## Tuning the change in volume per atom of NbMoSeS3 (P3m1) through the pressure

The task is to find the pressure at which NbMoSeS3 (P3m1) has a change in volume per atom of -1.87 %, within 0.10 %. Calculations with PBE+D3(BJ), run in the unnamed plane-wave code, provide the answer. The available runs cover 0.5, 1, 1.5 and 2 GPa and nothing in between.

Starting from 1.5 GPa, the calculation gives -2.74 %. The value is below the target. One point gives no direction, so we try 0.5 GPa next and get -1.00 %.

Drawing a straight line through the last two points puts the target near 1.00 GPa. The closest setting we can use is 1 GPa, and it yields -1.90 %. The value meets the target of -1.87 % within the tolerance. The search is complete after three runs.